I want to know at what strain along [001] under uniaxial stress the volume per atom of Ga2In4As3P3 (Cm) comes to 24.92 Å³, within 0.02 Å³, and I determine this from PBEsol calculations run in VASP 6.6.1. For this check, calculations are possible at -2, -1, 0, +1 and +2 % only, and I cannot add intermediate settings.

The first run, at 0 %, gives 24.85 Å³. Status: the value is too low. From physics, stretching a crystal usually gives it more volume. I therefore ran +2 % next, which returned 25.01 Å³. From the last two runs, a linear estimate points to about +0.9 %, so I chose +1 % as the nearest available setting. It gives 24.93 Å³. The result is within tolerance of the target, so no further runs are needed. Total: three runs.